Our target is a band gap of 0.808 eV for HfS2 (CdI2 type), within 0.010 eV, and the setting to vary is the biaxial strain in the (0001) plane. Each run is a PBEsol calculation in GPAW. The structures used here come from an earlier relaxation with PBE+D3(BJ), a different method from the one used for the values. Only certain settings are open to the calculations here, namely -1.5, 0, +1.5 and +3 %.

The opening run is made at 0 % and returns 0.733 eV. This is below the target, but one run alone cannot say in which direction to move. A second run at -1.5 % gives 0.643 eV.

On a straight line through the last two points, the target falls at about +1.3 %. The closest setting we can use is +1.5 %, and it yields 0.814 eV. That is within the tolerance, so the search stops here.